The density of SiGeO4 (P-42_1m) depends on the biaxial strain in the (001) plane. We look for the biaxial strain in the (001) plane that gives 5.19 g/cm³, within 0.01 g/cm³. For this we run rigid-ion Morse calculations in LAMMPS 22 Jul 2025. Only a fixed set of settings is available. These are -0.8, 0, +0.8 and +1.6 %.

At 0 %, the first run gives 5.13 g/cm³.
The last result was too low. The next step follows from the fact that stretching a crystal usually lowers its density. We therefore try -0.8 %. The run gives 5.19 g/cm³.
The value lies within the tolerance. We stop after two runs.